The isotropic strain at which ZnF2 (rutile) reaches a given shortest interatomic distance

We look for the isotropic strain that brings the shortest interatomic distance of ZnF2 (rutile) to 2.044 Å. A deviation of 0.003 Å is allowed. The method is PBEsol, in the unnamed plane-wave code. Runs are possible only at 0, +0.6, +1.2, +1.8, +2.4 and +3 %.

At 0 %, the first run gives 2.027 Å. The value so far is too low. We know that stretching the lattice lengthens the bonds. So the next setting is +1.8 %. It gives 2.066 Å. A linear estimate from the last two runs gives about +0.78 %. The closest setting we can use is +0.6 %. The result is 2.044 Å. This is within the tolerance of the target value. We stop here after three runs.